The aim is to find, among 13 crystals that contain selenium, a crystal whose minimum direct gap equals 1.355 eV to within 0.040 eV. Candidates are evaluated successively by RPBE+D3 calculations with VASP 6.6.1. All calculations were performed on structures previously relaxed at the PBE+D3(BJ) level. The following table gives the known mean atomic mass for all candidates.

| candidate | mean atomic mass (u) |
|---|---|
| SnSeS (P3m1) | 76.6 |
| SnSeS (C2/m) | 76.6 |
| Sn2SeS3 (P-3m1) | 68.8 |
| Al6TeSe2S3 (Cm) | 45.3 |
| As2Se3 (C2/m) | 77.4 |
| GaInTeSe (Cm) | 97.8 |
| In2SeS (R3m) | 85.2 |
| Ga2SeS (P3m1) | 62.6 |
| InSe (P-6m2) | 96.9 |
| Bi2Sb2Te3Se3 (Cm) | 128.1 |
| Ga6In2Se5S3 (P3m1) | 71.2 |
| Ga3InSe4 (Cm) | 80.0 |
| Ga6TeSe2S3 (Cm) | 66.7 |

The choice of the next candidate is informed by earlier results for crystals that contain selenium, in which the minimum direct gap tends to be smaller where the mean atomic mass is higher.

We begin with Bi2Sb2Te3Se3, for which the minimum direct gap comes out as 0.250 eV.

The result being too low, the search proceeds to SnSeS (P3m1), whose mean atomic mass of 76.6 u is lower. It returns 1.370 eV.

With this result, the desired crystal has been found after two runs in total.